## Finding the share of Si replaced by Ge that gives Ni2PtIrSi4 (Pm) a chosen lattice parameter c

We look for the share of Si replaced by Ge that brings the lattice parameter c of Ni2PtIrSi4 (Pm) to 6.0033 Å, allowing a tolerance of 0.0040 Å. The calculations use MACE-MPA-0 in MACE. Calculations are available only at 0, 6.25, 12.5 and 25 %, so the answer has to be one of these settings.

The first run, at 6.25 %, gives 5.9805 Å.

The value is below the target. With only one point we cannot tell the direction, so we try 25 % as well, which gives 6.0341 Å.

From a straight line through the two latest points, the target should lie at roughly 14.2 %. A run at 12.5 %, the nearest setting to this, yields 6.0043 Å.

That is close enough to 6.0033 Å, and the search stops after three runs.

All of the calculations mentioned so far appear below, listed in the order in which they were run.

| share replaced (%) | c (Å) |
|---|---|
| 6.25 | 5.9805 |
| 25 | 6.0341 |
| 12.5 | 6.0043 |